## Locating a crystal with a given change in volume per atom among point defects in crystals that contain sulfur

For 10 point defects in crystals that contain sulfur, a change in volume per atom of 1.46 % is sought, within 0.20 %. One candidate at a time is calculated, using r2SCAN+D3(BJ)-ATM in the unnamed plane-wave code. Values of distance to the site's neighbours from earlier calculations are available for all candidates. They are shown here.

```
candidate  crystal structure                      defect  mean distance to neighbours (Å)
NbS2               CdI2 type                    12.5% Se                            2.603
Mg2AlAgS4              I-42m  Zn-doped, cell of 40 atoms                            2.346
GaS                 P6_3/mmc  Si-doped, cell of 32 atoms                            2.292
NbMoSe2S2              P-6m2                      25% Bi                            2.972
ZrHf2S6                P-3m1  Cl-doped, cell of 36 atoms                            2.676
CuAsS                   Pnma  Br-doped, cell of 24 atoms                            2.618
WMo3S8                  Pmm2   P-doped, cell of 24 atoms                            2.410
ZnS              zinc blende  Sc-doped, cell of 54 atoms                            2.468
Hf2TeSe2S               P3m1   I-doped, cell of 24 atoms                            2.938
In4SeS3                   Pm   N-doped, cell of 32 atoms                            2.124
```

The choice is guided by earlier results for point defects in crystals that contain sulfur. In these, a larger distance to the site's neighbours mostly went with a larger change in volume per atom.

The search begins with Si-doped GaS. It gives -0.47 %. This is too low. So a crystal with a larger distance to the site's neighbours is taken next: Sc-doped ZnS, with 2.468 Å. It gives 1.34 %. The crystal sought has therefore been found.